### Screening crystals of two elements by Debye temperature

The task is to find which of 12 crystals of two elements has a Debye temperature of 337 K, to within 9 K. Calculations with MACE-MPA-0 in MACE 0.3.16 give the Debye temperature of one candidate at a time. For each candidate, earlier calculations already provide the volume per atom. The following table summarises these values.

```
candidate,volume per atom (Å³)
InSe (rock salt),26.5
SnTe (rock salt),32.7
ThCu2 (P6/mmm),19.7
CoCu (P4/nmm),11.5
PdSb (NiAs type),21.1
PdIr3 (Cu3Au type),14.5
Ni2Pd (I4/mmm),12.5
VGa2 (P6_222),15.0
Mn2Fe5 (R-3m),10.9
NbGe2 (I4/mmm),16.7
CsP2 (cubic Laves),24.2
CdCo (P6/mmm),17.6
```

Among crystals of two elements, a larger volume per atom mostly goes with a lower Debye temperature, as earlier results show. The search uses this to pick candidates. The first candidate is PdIr3, and its Debye temperature is 385 K. That is too high, so the next candidate has a larger volume per atom: CdCo, at 17.6 Å³. It gives 252 K. A linear estimate calls for a volume per atom of about 15.6 Å³. The nearest candidate still untried is VGa2, at 15.0 Å³, and its result is 337 K. The search therefore ends with this crystal, after three runs.